Which strain along [010] under uniaxial stress gives TiSi2 (Fddd) a transverse strain of 0.09 %? We accept results within 0.02 %. The calculations use UPET with PET-MAD-S 1.6. We can only run the calculation at -2.4, -1.2, +1.2 and +2.4 %. No other settings are available.

We start at +1.2 %. The result is -0.09 %. With the value too low, and knowing that a crystal that is stretched in one direction usually shrinks across it, we choose -1.2 %. This run gives 0.10 %. The value matches 0.09 % within the tolerance, and no further run is needed. If we interpolate between the runs, we get 0.09 % exactly at about -1.07 %.